In this part we want to find which of 13 crystals that contain indium has an effective electron mass of 0.09 mₑ, within 0.01 mₑ. The effective electron mass is calculated for one candidate at a time with LDA in SIESTA. From earlier calculations we already know the band gap for every candidate. These values are shown here:

```json
[
  {"candidate": "Ga4InAsP4", "structure": "R3m", "band gap (eV)": 0.8},
  {"candidate": "Mg2Zn4GaIn3O12", "structure": "Pm", "band gap (eV)": 0.9},
  {"candidate": "In2IBr", "structure": "Cm", "band gap (eV)": 0.7},
  {"candidate": "Sc3InN4", "structure": "Cmmm", "band gap (eV)": 0.6},
  {"candidate": "Al3GaIn4N8", "structure": "Pm", "band gap (eV)": 1.0},
  {"candidate": "Ga5InN6", "structure": "Cm", "band gap (eV)": 1.4},
  {"candidate": "InAlN2", "structure": "R-3m", "band gap (eV)": 1.8},
  {"candidate": "GaIn3Se2S2", "structure": "P3m1", "band gap (eV)": 0.4},
  {"candidate": "YSc2InO6", "structure": "Cm", "band gap (eV)": 3.2},
  {"candidate": "Ga2InN3", "structure": "P3m1", "band gap (eV)": 0.6},
  {"candidate": "In2O3", "structure": "Pbcn", "band gap (eV)": 0.9},
  {"candidate": "In3AsP2", "structure": "Imm2", "band gap (eV)": 0.3},
  {"candidate": "In2O3", "structure": "R-3c", "band gap (eV)": 1.1}
]
```

To pick candidates, we used a trend from earlier results for crystals that contain indium. There, a larger band gap mostly comes with a larger effective electron mass.

For Al3GaIn4N8, our first candidate, we get an effective electron mass of 0.17 mₑ. The value is above the target, so we picked Sc3InN4, which has a smaller band gap (0.6 eV). Its result is 0.25 mₑ. For Sc3InN4, the result moved away from the target, against the rule of thumb, so the band gap is not all that counts. We carried on with the search. Since the result exceeds the target, the next candidate has a smaller band gap. This is In3AsP2 (0.3 eV), which gives 0.03 mₑ. A linear estimate based on the last two results gives a band gap of about 0.4 eV. Of the remaining crystals, GaIn3Se2S2 is closest at 0.4 eV, and its result is 0.09 mₑ. This matches 0.09 mₑ within the tolerance, so the search is over.